**Finding the biaxial strain in the (0001) plane that gives GaS (R-3m) a target effective electron mass**

Question: at which biaxial strain in the (0001) plane does the effective electron mass of GaS (R-3m) come to 0.508 mₑ, within 0.004 mₑ? I answer it with PBE+D3(BJ) calculations in the unnamed code. I have no settings other than -2.4, -1.2, 0, +1.2 and +2.4 % to work with.

First run, at 0 %: 0.193 mₑ. That is below the target. I cannot yet tell the direction, so I run +1.2 % as well. Result: 0.182 mₑ. The step went the wrong way. At -1.2 %, on the other side, I get 0.509 mₑ. This result is within the tolerance, so no further runs are needed.